Strain along [110] under uniaxial stress as a means of setting the density of Ba2TiSnO6 (Fm-3m)

Using VASP 6.6.1 at the PBEsol level, we search for the strain along [110] under uniaxial stress at which the density of Ba2TiSnO6 (Fm-3m) equals 6.78 g/cm³ within 0.01 g/cm³. The available runs are restricted to settings of -3, -2, -1 and 0 %.

At 0 %, the first result is 6.67 g/cm³. The value obtained so far is too low. Since stretching a crystal usually lowers its density, the next run used -2 %, which gave 6.74 g/cm³. A linear estimate based on the last two runs places the target near -3.1 %. The closest available setting is -3 %, which yields 6.78 g/cm³. The value thus meets the target of 6.78 g/cm³ within the stated tolerance, and the search ends here after three runs.

The following table summarises all runs in the order in which they were performed.

| strain (%) | density (g/cm³) |
|---|---|
| 0 | 6.67 |
| -2 | 6.74 |
| -3 | 6.78 |